We look for the biaxial strain in the (0001) plane that brings the in-plane stress of Al2SeS (P-6m2) to 2.05 GPa, with a tolerance of 0.20 GPa. The calculations use PBE+D3(BJ) as implemented in CP2K 2026.2. We can run calculations at -1.6, -0.8, +0.8 and +1.6 %, and at no other settings.

Our first run is at −0.8 % and gives −1.05 GPa. It is well established that more stretching needs more tensile stress. With the current value too low, the sensible next choice is +0.8 %, and it yields 0.99 GPa. From a linear estimate based on the last two runs, the target lies at about +1.63 %. Running at +1.6 %, the nearest available setting, yields 1.91 GPa. With the result inside the tolerance around the target of 2.05 GPa, the search is complete.